# Search over the strain along [110] under uniaxial stress for a target volume per atom of TiAlIrRu (P4mm)

I wanted to know at which strain along [110] under uniaxial stress the volume per atom of TiAlIrRu (P4mm) would come to 13.77 Å³, within 0.01 Å³. This was worked out with PBEsol calculations in GPAW. For this question, the available settings were -1, 0, +1 and +2 %, and each run used one of these values.

I started at 0 %, which gave 13.83 Å³.

At this point the value was too high. From physics, stretching a crystal usually gives it more volume. Following this, -1 % was run next and gave 13.76 Å³.

As this was close enough to 13.77 Å³, the search was finished.